The search concerned GaN (zinc blende): at which share of Ga replaced by Al would its density be 4.08 g/cm³, within 0.10 g/cm³? It was carried out with SevenNet-l3i5+D3(BJ) in SevenNet. Only the settings 0, 25, 50, 75 and 100 % were open to calculation.

Starting at 25 %, the calculation gave 5.40 g/cm³. The value was too high. Since one run alone did not indicate the direction, a second one followed at 50 %, giving 4.74 g/cm³.

A straight line through the last two runs reached the target at about 75 %. The nearest available setting was 75 %, which gave 4.02 g/cm³. The result was therefore close enough to the target of 4.08 g/cm³, and no further runs were made.